To find the pressure for which the minimum direct gap of SrSnBr4 (P4/nmm) is 2.636 eV (within 0.010 eV), I ran a series of rVV10 calculations in the unnamed code. Only 0, 1, 2, 3 and 4 GPa can be used as settings.

At 1 GPa, the first calculation yields 2.543 eV.
The value is too low. Since one run alone does not indicate the direction, I tried 3 GPa next and obtained 2.405 eV.
A linear estimate from the last two points gives about -0.3 GPa, so I chose the nearest available setting, 0 GPa. This yields 2.633 eV.
That is close enough to the target of 2.636 eV, and no further runs were needed.

All runs discussed above are listed in the table that follows, from first to last.

\begin{tabular}{lr}
\hline
pressure (GPa) & minimum direct gap (eV) \\
\hline
1 & 2.543 \\
3 & 2.405 \\
0 & 2.633 \\
\hline
\end{tabular}